**Selection among sheets that contain antimony by electron affinity**

To identify which of 10 sheets that contain antimony has an electron affinity of 4.72 eV within 0.02 eV, we compute the electron affinity of individual candidates sequentially with rVV10 in the unnamed plane-wave code.

Previously calculated values of the band gap are available for all candidates and are reported in the table that follows.

| candidate | form | band gap (eV) |
|---|---|---|
| Bi4Sb2Te8S | 2 layers | 0.392 |
| Bi4Sb2Te9 | 2 layers | 0.427 |
| Bi5SbTe9 | 2 layers | 0.457 |
| SbSe2 | single layer | 1.030 |
| Bi3SbTe6 | single layer | 0.822 |
| GeSnSb4Se8 | single layer | 0.414 |
| SbS2 | single layer | 1.308 |
| SiSbTe3 | 4 layers | 0.456 |
| GeSbTe3 | 2 layers | 0.297 |
| SnSb2Te4 | single layer | 0.630 |

The choice of the next candidate is informed by earlier results for sheets that contain antimony, in which the electron affinity tends to be smaller where the band gap is larger.

The search starts with Bi3SbTe6, which gives 4.64 eV. This result is too low, so a crystal with a smaller band gap is chosen next: Bi5SbTe9, with a band gap of 0.457 eV. It gives 4.72 eV. Its result meets the target of 4.72 eV, so this is the crystal that was looked for.